**Strain along [001] under uniaxial stress as a means to set the maximum zone-centre phonon frequency without LO shift of RuSi (CsCl type)**

This section finds the strain along [001] under uniaxial stress at which RuSi (CsCl type) has a maximum zone-centre phonon frequency without LO shift of 263.99 cm⁻¹, within 1.00 cm⁻¹. The runs use PBEsol in VASP 6.6.1. The available runs are limited to -4.5, -3, -1.5 and 0 %.

The first run, at 0 %, gives 238.38 cm⁻¹. Too low a result at the end of the range leaves only one direction open. The first run gave such a result. The next run therefore uses -1.5 %. It yields 248.22 cm⁻¹. A straight line through the last two points crosses the target at about -3.9 %. The run at -4.5 %, the nearest setting, gives 263.73 cm⁻¹. This meets the target of 263.99 cm⁻¹ within the tolerance. The search is complete.